Target density of states near the Fermi level for Fe2Si5 (P4/mmm): a scan over biaxial strain in the (001) plane

We seek the biaxial strain in the (001) plane for which the density of states near the Fermi level of Fe2Si5 (P4/mmm) equals 0.48 states/eV per atom within 0.01 states/eV per atom. The calculations are done with PBE using Quantum ESPRESSO. Runs were possible only at the settings -3, -1.5, 0, +1.5 and +3 %.

We begin at +1.5 %. The result is 0.43 states/eV per atom. This is too low. One run does not show which direction to go, so a second run is made at 0 %. It gives 0.39 states/eV per atom.

By a linear estimate, the target lies at roughly +3.4 %. The run is made at +3 %, the nearest available setting. It returns 0.48 states/eV per atom. The result falls within the tolerance. In total, the search took three runs.